## Matching a desired band gap among crystals that contain hafnium

Which of 11 crystals that contain hafnium has a band gap of 4.1 eV, within 0.2 eV? To find out, the band gap is calculated with PBEsol in VASP, one candidate at a time. These calculations started from structures already relaxed with PBE. The table below lists the mean atomic mass of each candidate, which is already known.

| candidate | mean atomic mass (u) |
|---|---|
| Hf2TiCrN4 (P2/m) | 64 |
| HfSiGeSnO8 (Cm) | 44 |
| HfSiO4 (F-43m) | 45 |
| Sr2HfTiO6 (P4/mmm) | 50 |
| SrCaHf2O6 (Pmm2) | 58 |
| BaHfAl2O6 (P4/mmm) | 47 |
| HfNbCrN3 (I4mm) | 61 |
| ZrHfN2 (P4/mmm) | 74 |
| ZrHfSi2O8 (Pm) | 38 |
| HfNbV4 (R-3m) | 79 |
| ZrHf2TiN4 (Cm) | 69 |

The choice is guided by a trend seen in earlier results for crystals that contain hafnium: those with a higher mean atomic mass mostly have a smaller band gap.

1. The calculation begins with SrCaHf2O6 and returns 3.6 eV.
2. That is too low, so the next candidate should have a lower mean atomic mass: Sr2HfTiO6, with 50 u. It gives 2.3 eV.
3. Contrary to the rule of thumb, Sr2HfTiO6 lands further from the target, a reminder that the mean atomic mass does not tell the whole story. The search continues from here. Since the value is below the target, the search moves to a crystal with a lower mean atomic mass, namely ZrHfSi2O8 (38 u), which gives 4.2 eV.

That is within the tolerance, so this crystal is the one the search was looking for, found after three runs.